Which biaxial strain in its plane gives CrBr3 (single layer) a mean nearest-neighbour distance of 2.507 Å, within 0.001 Å? Runs with optB86b-vdW in VASP are used to find it. Runs are available only at 0, +0.5, +1 and +1.5 %.

The search starts at 0 %. The result is 2.501 Å. The last result was too low. The next setting was chosen on the side indicated by a known effect. That effect is that stretching a crystal usually moves its atoms apart. With +0.5 %, the value is 2.504 Å. A straight line through the last two results meets the target near +1.00 %. The run at +1 % gives 2.507 Å. This value lies close enough to the target of 2.507 Å. The search is complete.